# Setting the elastic constant C11 of AlIr (CsCl type) by pressure

Calculations with PBE in Quantum ESPRESSO 7.5 determine at which pressure the elastic constant C11 of AlIr (CsCl type) reaches 315.2 GPa, to within 3.0 GPa. No setting other than 0, 2.5, 5 and 10 GPa can be run.

The first run, at 10 GPa, gives 363.7 GPa. An extreme setting was tried first and returned a value above the target. The search continues on the one side left, with 5 GPa, which gives 332.6 GPa. By a linear estimate the target lies at about 2.2 GPa. The run at 2.5 GPa, the nearest setting, gives 316.9 GPa. This matches the target within the tolerance. The search ends here, after three runs.